## Biaxial strain in the (001) plane as a means of setting the density of Li3Sb (Fm-3m)

The aim here is to find the biaxial strain in the (001) plane for which Li3Sb (Fm-3m) has a density of 3.417 g/cm³, within 0.005 g/cm³, using MS2 calculations in GPAW. Runs are limited to -1.6, -0.8, 0, +0.8 and +1.6 %, and no intermediate settings are available.

The initial calculation at −0.8 % yields 3.459 g/cm³. So far the value is too high. It is known that stretching a crystal usually lowers its density. The search therefore moves to 0 %, which gives 3.437 g/cm³. A linear estimate from the last two results places the target near +0.73 %. We therefore run at +0.8 %, the closest available setting, and obtain 3.414 g/cm³. The result is within the tolerance of the target value, so no further runs are needed.